### Search for the share of Te replaced by Se that gives CaTe (rock salt) a target volume per atom

The question is at which share of Te replaced by Se the volume per atom of CaTe (rock salt) reaches 28.292 Å³, within 0.300 Å³. Calculations with PBEsol in GPAW answer it. Runs are possible only at the following settings: 0, 50, 75 and 100 %.

A first run at 100 % gives 25.360 Å³.

Step one took the extreme setting. The value came out too low. This leaves settings on a single side. 50 % is chosen next. The result is 28.427 Å³.

The tolerance is met. The search concludes with two runs in total.

An exact 28.292 Å³ would follow at roughly 52.2 %, by interpolation between runs.